# Selection of a crystal by effective hole mass from crystals of space group I-4

The aim was to find which of 15 crystals of space group I-4 had an effective hole mass of 2.004 mₑ, within 0.070 mₑ. The effective hole mass was calculated for one candidate at a time with PBEsol in VASP 6.6.1. Earlier calculations had already given the minimum direct gap for every candidate. These values are shown in the table.

```
candidate   minimum direct gap (eV)
Zn2AlPN4                        3.5
Al2CdSe4                        2.0
Ga2CdSe4                        1.4
GaCdSbS4                        1.3
MgIn2GeN4                       0.9
ZrHf2TiO8                       3.6
Zr2HfSiO8                       4.2
NaAl2AgTe4                      1.4
AlCuGeSe4                       1.0
Hf2SiGeO8                       4.7
LuYV2O8                         2.6
Mg2SiSnSb4                      0.7
Zn2SiSnP4                       1.4
Li2AlInSe4                      2.2
ZrHfTiSiS8                      0.6
```

Earlier results for crystals of space group I-4 showed that those with a larger minimum direct gap mostly had a larger effective hole mass. This trend guided the choice of candidates. For MgIn2GeN4, the first candidate, the result was 0.328 mₑ. Below target, so the search moved to a larger minimum direct gap: Zr2HfSiO8 (4.2 eV) gave 2.041 mₑ. With this result inside the tolerance, the crystal was identified and no further candidates were examined. The search used two runs.